## Strain along [100] under uniaxial stress required for a target uniaxial stress in Ti2N (rutile)

The question here is at which strain along [100] under uniaxial stress the uniaxial stress of Ti2N (rutile) reaches −6.7 GPa, within 0.6 GPa. Calculations with MACE-MPA-0 in MACE are used to answer it. Only the settings -3, -1.5, +1.5 and +3 % can be used for the calculations.

A first run at +3 % gives 5.7 GPa. So far the result is too high. It is known that more stretching needs more tensile stress, and this points to +1.5 % as the next setting. That run gives 3.0 GPa. A linear estimate from the last two runs puts the target at about −3.9 %. We run the nearest available setting, −3 %, and get −7.0 GPa. That result is close enough to −6.7 GPa, and the search stops.